Here is the search for a maximum gap near the Fermi level of 1.98 eV, within 0.10 eV, among 15 gallium-doped crystals. The maximum gap near the Fermi level was calculated for one candidate at a time, with r2SCAN+rVV10 in the unnamed plane-wave code. From earlier calculations, the distance to the site's neighbours of each candidate is as follows:

| candidate | crystal structure | defect | mean distance to neighbours (Å) |
|---|---|---|---|
| Pt2Bi2O7 | Fd-3m | Ga-doped, cell of 44 atoms | 2.0085 |
| HfSiC2 | P3m1 | Ga-doped, cell of 72 atoms | 2.1095 |
| InS | Pnnm | Ga-doped, cell of 32 atoms | 2.4436 |
| ZnSnAs2 | I-42d | Ga-doped, cell of 32 atoms | 2.4631 |
| SiC2N4 | Pn-3m | Ga-doped, cell of 56 atoms | 1.6811 |
| ZnMoO4 | P2/c | Ga-doped, cell of 24 atoms | 2.0036 |
| Si2Ge3Sn | Cm | Ga-doped, cell of 36 atoms | 2.4620 |
| In2Ge2O7 | Fd-3m | Ga-doped, cell of 44 atoms | 1.9555 |
| MgCu2SiS4 | Pmn2_1 | Ga-doped, cell of 32 atoms | 2.2638 |
| ZrPtSn | half-Heusler | Ga-doped, cell of 48 atoms | 2.7120 |
| Cu2ZnSnS4 | Pmn2_1 | Ga-doped, cell of 32 atoms | 2.2916 |
| CaTiGeO5 | C2/c | Ga-doped, cell of 32 atoms | 1.8296 |
| NiMoO4 | P2/c | Ga-doped, cell of 24 atoms | 1.9821 |
| GeSb2Se4 | R3m | Ga-doped, cell of 28 atoms | 2.3926 |
| Si2Ge | P-3m1 | Ga-doped, −1.2% biaxial strain in the (0001) plane, cell of 54 atoms | 2.3741 |

Earlier results for gallium-doped crystals show that those with a larger distance to the site's neighbours mostly have a smaller maximum gap near the Fermi level, and I used that to guide the choice.

First up was Ga-doped Si2Ge3Sn, at 0.44 eV. That is too low, so the next candidate had a smaller distance to the site's neighbours: Ga-doped Pt2Bi2O7, at 2.0085 Å. It gave 1.07 eV. Being below the target, this pointed towards a smaller distance to the site's neighbours, so I took Ga-doped CaTiGeO5 next, with a distance to the site's neighbours of 1.8296 Å, and got 2.96 eV. Fitting a straight line to the last two results gives a distance to the site's neighbours of 1.9224 Å or so for the target. Among the rest, Ga-doped In2Ge2O7 is closest at 1.9555 Å, and its value came to 1.96 eV. This crystal fits the target, so no further candidates needed checking.